# Selection of a crystal with a target electron affinity from films that contain germanium

Which of 11 films that contain germanium has an electron affinity of 2.9 eV, within 0.1 eV? The candidates are calculated one by one with PBEsol in Quantum ESPRESSO 7.5.

The table below gives, for each candidate, the mean nearest-neighbour distance from earlier calculations.

```
candidate          crystal structure    film  mean nearest-neighbour distance (Å)
Zn2GeO4(110)                   I-42d   5.0 Å                               1.7986
GeO2(100)                     rutile   4.4 Å                               1.8219
ZnGeN2(100)                   Pna2_1  10.9 Å                               1.8507
MgGeN2(100)                   Pna2_1   8.2 Å                               1.8507
Sc2HfGeO7(010)                    Cm  13.2 Å                               1.8791
Ge2SiN4(010)                  P2_1/m   4.5 Å                               1.7331
ZrGeO4(001)                   I4_1/a  13.2 Å                               1.8362
Al4GeO8(001)                    C2/m  22.7 Å                               1.7947
Ti2NiPtGe2(11-20)                R3m   8.1 Å                               2.3892
Si2GeN4(010)                  P2_1/m   6.0 Å                               1.6914
SiGeO4(010)                       Pc  15.3 Å                               1.6454
```

For films that contain germanium, earlier results indicate that the electron affinity is mostly smaller where the mean nearest-neighbour distance is larger. The choice of the next candidate follows this.

A first calculation for Si2GeN4(010) yields 4.6 eV. Since the value is too high, a candidate with a larger mean nearest-neighbour distance follows, namely Sc2HfGeO7(010) with 1.8791 Å. The calculation gives 2.9 eV. This identifies the crystal sought, after two runs.